For Sn3N4 (P31c), a uniaxial stress of 3.0 GPa is wanted, within 0.3 GPa. The strain along [1-100] under uniaxial stress that gives it is found from SevenNet-l3i5 calculations in SevenNet. The runs are limited to -2.4, -1.2, +1.2 and +2.4 %.

First, −2.4 % is tried. It gives −2.6 GPa. −1.2 % is chosen next. The reason is that the current value is too low and more stretching needs more tensile stress. The run at −1.2 % gives −1.3 GPa. A straight line through the last two results points to about +2.8 %. The closest available setting, +2.4 %, gives 2.9 GPa. The tolerance is met, so no further runs are needed.